## Selecting from crystals that contain caesium by minimum direct gap

This search covers 11 crystals that contain caesium. It seeks a minimum direct gap of 3.16 eV (tolerance 0.10 eV) and calculates it with PBEsol in FLEUR for one candidate at a time. The structures used here were relaxed with PBE in advance. Known mean atomic masses of the candidates:

| candidate | mean atomic mass (u) |
|---|---|
| CsSnPbBr5 (Fmmm) | 107.3 |
| Cs3Rb2Cl5 (P4/mmm) | 74.7 |
| CsCdI2Cl (Pmmm) | 106.9 |
| Cs2RbYF6 (Fm-3m) | 55.4 |
| CsPbI3 (I4/mcm) | 144.2 |
| CsCdF3 (cubic perovskite) | 60.5 |
| Cs5RbCl6 (P2/m) | 80.2 |
| CsScPBr (R3m) | 72.2 |
| CsSnPbI5 (Fmmm) | 136.7 |
| Cs2NaInF6 (Fm-3m) | 51.8 |
| CsPbBr3 (I4/mcm) | 116.0 |

The choice is guided by earlier results for crystals that contain caesium: where the mean atomic mass is higher, the minimum direct gap is mostly smaller.

1. Calculated first, CsScPBr has a minimum direct gap of 1.78 eV.
2. Too low, so next is Cs2NaInF6, with its lower mean atomic mass (51.8 u). It comes out at 5.18 eV.
3. Joining the last two results by a straight line points to a mean atomic mass of about 63.9 u. Among the rest, CsCdF3, at 60.5 u, is closest. Its result is 4.01 eV.

No match found. The expected mean atomic mass runs from 60.5 u to 72.2 u, based on the results so far and the search rule. No untried candidate lies in this interval. The nearest result was that of CsCdF3, at 4.01 eV.